At which pressure does GaP (zinc blende) reach a density of 4.51 g/cm³, within 0.02 g/cm³? We settle this with PBEsol calculations done in VASP 6.6.1. The setup allows runs at 0, 2, 4 and 8 GPa only, and nothing in between.

At 0 GPa, the starting point, the result is 4.17 g/cm³.

Our current value was too low. Physics helps here: pressure raises the density. That fixes the side of the next setting, 4 GPa, and the run there gave 4.35 g/cm³.

From a linear estimate through the last two points, the target lies near 7.6 GPa. We ran the closest available setting, 8 GPa, and obtained 4.51 g/cm³.

That meets the target of 4.51 g/cm³ within the tolerance, which ends the search after three runs.